## Search over biaxial strain in the (001) plane for a set minimum direct gap in SiGe3Sn2N8 (Pm)

Target: a minimum direct gap of 1.27 eV for SiGe3Sn2N8 (Pm), within 0.01 eV. The setting varied is biaxial strain in the (001) plane, and each run uses PBE in Quantum ESPRESSO. The choice of setting is confined to -1, 0, +1 and +2 %.

A first run at 0 % yields 1.23 eV. This lies below the target, and one point gives no direction. A second run at +2 % returns 1.10 eV. The straight line through the two most recent runs meets the target at about -0.6 %. At -1 %, the nearest setting, the result is 1.27 eV. That meets the target of 1.27 eV within the tolerance, and the search stops after three runs.